Calculations with r2SCAN in the unnamed code are carried out on 13 crystals of three elements, one at a time, to find one with a minimum direct gap of 2.617 eV, within 0.100 eV. Values of the formation energy from earlier calculations are available for each candidate and are shown in the table below.

```
candidate          formation energy (eV/atom)
MgZn2O3 (Pmm2)                        -2.0313
HgZnTe2 (R3m)                         -0.3595
Ca3BN3 (P4/mmm)                       -1.2686
Cd3Br4F2 (I4/mmm)                     -1.4519
ZnBeSe2 (Pmc2_1)                      -0.8701
MgTiO3 (R3c)                          -3.2226
MgCd3O4 (Cm)                          -1.5752
Mg4Cd3O7 (R-3m)                       -2.1762
Y2Si2S7 (C2/m)                        -1.3869
ZnCd3Se4 (P-43m)                      -0.7744
SrSnO3 (I4/mcm)                       -2.4774
LiInTe2 (I-42d)                       -0.7843
MoSiSn (P3_212)                        0.0660
```

Among crystals of three elements, a higher formation energy has mostly been found together with a smaller minimum direct gap in earlier results, and the search is directed accordingly.

The first calculation is carried out for Y2Si2S7 and yields a minimum direct gap of 2.307 eV. This is too low, so a crystal with a lower formation energy is chosen next: MgCd3O4, with a formation energy of -1.5752 eV/atom. It gives 0.735 eV. Against the expected trend, MgCd3O4 lies further from the target than before. The formation energy evidently does not determine the result alone, and the search proceeds. Being below the target, this result points to a crystal with a lower formation energy. MgTiO3, whose formation energy is -3.2226 eV/atom, gives 4.059 eV. From the last two results, a linear estimate indicates a formation energy of approximately -2.5079 eV/atom. The next candidate is therefore SrSnO3 (-2.4774 eV/atom), with the result 2.568 eV. This is the crystal that was sought, and the search concludes here.